One candidate at a time, HSE06@PBE calculations in GPAW give the minimum direct gap of 10 crystals that contain silver, until one reaches 2.222 eV within 0.100 eV. A relaxation with r2SCAN preceded these calculations and fixed the structures.

Below, the mean atomic mass is listed for each candidate. These values are already known.

```
candidate          mean atomic mass (u)
K2AgSbBr6 (Fm-3m)                    79
InAgS2 (Pna2_1)                      72
Ag2SnPbO4 (P-6m2)                    76
KAgO (I4/mmm)                        54
NaBeAgF4 (P6_3)                      31
KAgCl2 (P-3m1)                       54
AgGaS2 (I-42d)                       60
Ag2SO4 (Fddd)                        45
CdAg2HgAs2S6 (P1)                    73
ZnAg2O4 (I4_1/a)                     49
```

Within crystals that contain silver, earlier results link a higher mean atomic mass to a smaller minimum direct gap in most cases. This points the search to the next candidate.

The calculation for Ag2SO4, the first candidate, gives 3.221 eV.

Since the value exceeds the target, AgGaS2 follows, with a higher mean atomic mass of 60 u. It yields 2.203 eV.

This crystal is therefore the one sought, and the search ends after two runs.